## Finding the strain along [001] under uniaxial stress that gives TiGa5Co (P4/mmm) a target uniaxial stress

To find the strain along [001] under uniaxial stress that brings the uniaxial stress of TiGa5Co (P4/mmm) to 2.653 GPa (within 0.300 GPa), I ran a series of PBE calculations in GPAW. Keep in mind that I can only compute at -2, -1, +1 and +2 %.

First I tried +1 %. That gives 1.387 GPa.

At this point the value is too low. Since more stretching needs more tensile stress, I moved to +2 %, which gave 2.692 GPa.

That falls inside the tolerance, and the search took two runs in total.

I'd expect exactly 2.653 GPa at around +1.97 %, interpolating between the runs.